### Finding the number of layers that gives WS2 (P6_3/mmc) the wanted ionisation energy

Which number of layers gives WS2 (P6_3/mmc) an ionisation energy of 5.25 eV, within 0.02 eV? Calculations with LDA in PySCF will tell us. One thing to keep in mind is that the structures were relaxed beforehand with a different method, PBE+D3(BJ). Before guessing, remember that the setting can only be 1, 2, 3 and 4 layers, because those are the runs we are able to do.

At 1 layer, the first calculation comes out at 5.90 eV. Look at where we started: an end of the range, and the value was already too high. Only one direction is left, so we go to 2 layers, which gives 5.44 eV.

We moved toward the target but fell short. Continuing in the same direction to 3 layers gives 5.31 eV. The last step helped, but only partly, so we push on to 4 layers and get 5.26 eV. So we are within the tolerance of the target and can stop here.